The question is which of 10 crystals that contain indium has a minimum direct gap of 0.463 eV, within 0.070 eV. It is answered by calculating the minimum direct gap of the candidates one by one, with LAK in VASP. For each candidate, the mean nearest-neighbour distance has been calculated before. The values are as follows.

| candidate | mean nearest-neighbour distance (Å) |
|---|---|
| In3As2P (P3m1) | 2.64 |
| ScInN2 (P3m1) | 2.14 |
| In3As2P (I-4m2) | 2.65 |
| ScInO3 (R3m) | 2.11 |
| Ga4InN5 (I-4m2) | 2.00 |
| Al2GaInP4 (Pm) | 2.40 |
| In4As3P (R3m) | 2.65 |
| GaIn3As2P2 (Pmm2) | 2.54 |
| In4P3N (P-43m) | 2.39 |
| GaIn3N4 (R-3m) | 2.28 |

Among crystals that contain indium, a larger mean nearest-neighbour distance has mostly been found together with a smaller minimum direct gap in earlier results. The search is guided by this rule.

A value of 0.802 eV is obtained for GaIn3As2P2, the first candidate.

This result is too high, so a crystal with a larger mean nearest-neighbour distance is chosen next: In3As2P (P3m1), whose mean nearest-neighbour distance is 2.64 Å. It gives 0.526 eV.

The target, 0.463 eV, is met within the tolerance, so the search ends with this crystal after two runs.